Finding the biaxial strain in the (100) plane that gives Hf2TiVO8 (Cm) a chosen strain normal to the plane

I tried to determine the biaxial strain in the (100) plane at which Hf2TiVO8 (Cm) reaches a strain normal to the plane of −1.85 %, allowing a deviation of 0.20 %. All runs were done with r2SCAN in the unnamed plane-wave code. My calculations are limited to the settings -2, -1, +1 and +2 %.

At +1 %, where I began, the value came out as −0.89 %. Because a crystal that is stretched in a plane usually gets thinner across it, and my value was too high, I tried +2 % next and obtained −1.76 %. Since this lies within the tolerance, I took it as the final result and stopped.